I search for the strain along [010] under uniaxial stress that gives Al3GaP4 (Cm) a band gap of 1.635 eV, within 0.020 eV. The runs use PBE in GPAW. I relaxed the crystal structures beforehand with PBEsol, a different method from the one behind these values. I can run the calculations at 0, +1.2, +2.4 and +3.6 % and at no other settings.

The first run, at 0 %, gives 1.717 eV.

The first run was made at an extreme of the available settings, and the value obtained was too high. Only the settings on one side therefore remain, and +2.4 % is taken next. It gives 1.490 eV.

Drawing a straight line through the last two results, I expect the target near +0.9 %. I run the nearest available setting, +1.2 %, and get 1.633 eV.

That result is close enough to 1.635 eV, and the search ends after three runs.